Of 13 crystals of space group Cmcm, we looked for one with a volume per atom of 11.24 Å³ to within 1.00 Å³, calculating the volume per atom with PBEsol in VASP 6.6.1 for one candidate at a time. Below is the mean atomic mass of each candidate, which was known before the search.

| candidate | mean atomic mass (u) |
|---|---|
| HfSi2 | 78.2 |
| VGaS4 | 41.5 |
| MnGa6 | 67.6 |
| CuAuTe | 129.4 |
| Al4O5 | 20.9 |
| MnSeO4 | 33.0 |
| Rb2AgSb | 100.1 |
| In2CuP | 81.0 |
| La3ReO8 | 60.9 |
| VFeO4 | 28.5 |
| GaIn2P3 | 65.4 |
| BaPb | 172.3 |
| Pt2W | 191.3 |

In earlier results for crystals of space group Cmcm, the volume per atom was mostly larger when the mean atomic mass was higher. The candidates were chosen with this in mind.

The volume per atom of La3ReO8, the first candidate, was 13.76 Å³. The result was above the target, so VGaS4 came next, at a lower mean atomic mass of 41.5 u. It gave 20.20 Å³. The step to VGaS4 led away from the target, against expectation, so the mean atomic mass did not tell the whole story. The search continued. To bring the value down, we picked Al4O5, with a lower mean atomic mass of 20.9 u, and obtained 10.31 Å³. It met the target of 11.24 Å³, so no further crystals were examined.